Which of 12 films that contain selenium reaches a work function of 4.10 eV? A deviation of up to 0.05 eV is accepted. The candidates are calculated one after the other, using PBEsol in VASP 6.6.1.

For each candidate, the mean nearest-neighbour distance was calculated earlier. The table below collects these values.

```
candidate        crystal structure                     film  mean nearest-neighbour distance (Å)
HfSe(11-20)                WC type                    3.5 Å                               2.7032
NiTeSe(11-20)                 P3m1                    5.5 Å                               2.3584
CuSe(110)                        –   8 Å, Se at the surface                               2.2877
Pd4Se(001)                 P-42_1c                    5.6 Å                               2.3914
Ta4SeS(110)                   P4mm                    4.7 Å                               2.5660
TiSe(001)                     Pnma                   12.3 Å                               2.5024
Ni3TeSe2(11-20)                  –  10 Å, Te at the surface                               2.3474
TeSe(001)                   P4/mmm                    9.4 Å                               2.7934
SnPb4Se5(100)               I4/mmm                    6.4 Å                               2.8461
Cd3Se2S(11-20)               P-3m1                    5.9 Å                               2.7135
MgCuSe2(100)                Pmn2_1                    6.0 Å                               2.3801
GeSb2Se4(11-20)               R-3m                    9.7 Å                               2.5427
```

Earlier results cover films that contain selenium. Within this group, the work function is mostly smaller when the mean nearest-neighbour distance is larger. This trend guides the next choice.

1. First, GeSb2Se4(11-20) is tried. Its work function is 4.89 eV.
2. The last result is too high. A crystal with a larger mean nearest-neighbour distance is next. This is SnPb4Se5(100), with a mean nearest-neighbour distance of 2.8461 Å. It gives 4.07 eV.

Its value meets the target of 4.10 eV within the tolerance. The search stops with this crystal.